## Screening crystals that contain nitrogen for a target minimum direct gap

To find a crystal among 11 crystals that contain nitrogen with a minimum direct gap of 1.34 eV, within 0.04 eV, the candidates were calculated one by one with LDA, using FLEUR MaX-R8.1. Prior to these calculations, PBEsol had been used to relax the crystal structures.

Each candidate's mean atomic mass was available in advance and is shown in the table below.

```
candidate	structure	mean atomic mass (u)
ZnGeN2	R-3m	41.51
Sc3InN4	R-3m	38.21
YGa2N3	Immm	45.06
Ca2ZnN2	I4/mmm	34.71
AlIn2N3	Immm	49.77
BC2N	Pmm2	12.21
Y2In3N5	R-3m	59.23
Al3InN4	C2/m	31.47
Ba2IN	R-3m	103.89
InBN2	P-4m2	38.41
YAlN2	R-3m	35.98
```

For crystals that contain nitrogen, a higher mean atomic mass had mostly coincided with a smaller minimum direct gap in earlier results, so candidates were selected with this in mind.

The first candidate was Ba2IN, whose minimum direct gap came out as 0.97 eV.

Since the result was too low, the next candidate was chosen with a lower mean atomic mass. This was Y2In3N5 (59.23 u), which gave 1.35 eV.

The search therefore ended with this crystal, which came within the tolerance of the target.